## Which of the crystals of space group R3 has the desired formation energy

The aim of this search is to find which of 10 crystals of space group R3 has a formation energy of −1.492 eV/atom, within 0.090 eV/atom. The formation energy is calculated with PBEsol in GPAW for one candidate at a time. The known values of the mean atomic mass for the candidates are collected in the following table.

```
candidate   mean atomic mass (u)
Sc2SnPbO6                     51
Ag2WGeSe6                     95
Cd2GePbO6                     60
Zn2CdO3                       49
Ru4Ge3Pb                     104
HfZnCdSnO6                    57
Mg5CdO6                       27
Li2WSnTe6                    108
WSi3Pb3O12                    57
Fe2SnPbO6                     53
```

Earlier results for crystals of space group R3 indicate that a higher mean atomic mass mostly goes together with a higher formation energy. The choice of candidates was based on this.

1. Starting with Ru4Ge3Pb, the calculated formation energy is −0.053 eV/atom.
2. Since the result lies above the target, the next candidate should have a lower mean atomic mass. This is Cd2GePbO6, with 60 u, and its calculation gives −1.214 eV/atom.
3. A straight line through the last two results puts the target at a mean atomic mass of about 49 u. Of the remaining candidates, Zn2CdO3 comes nearest, with 49 u, and it gives −1.283 eV/atom.
4. With the result too high, Mg5CdO6 is chosen next for its lower mean atomic mass of 27 u. It gives −2.370 eV/atom.

The search therefore ends here. Following the guiding rule and the values computed so far, a mean atomic mass between 27 u and 49 u would be expected for the crystal sought, although no untried candidate falls between these two values. The nearest result, against a target of −1.492 eV/atom, was −1.283 eV/atom for Zn2CdO3.